**Zn3AsP (Cmme): adjusting pressure to reach a set density**

The density of Zn3AsP (Cmme) should come to 5.56 g/cm³, within 0.04 g/cm³. The pressure that achieves this is sought with r2SCAN in VASP 6.6.1. The available settings are 0, 4, 8 and 16 GPa, and nothing in between can be run.

The first run, at 0 GPa, gives 5.28 g/cm³.

Because pressure raises the density, a value that is too low calls for a move toward 4 GPa. There the result is 5.54 g/cm³. That is within the tolerance of the target, so the search ends.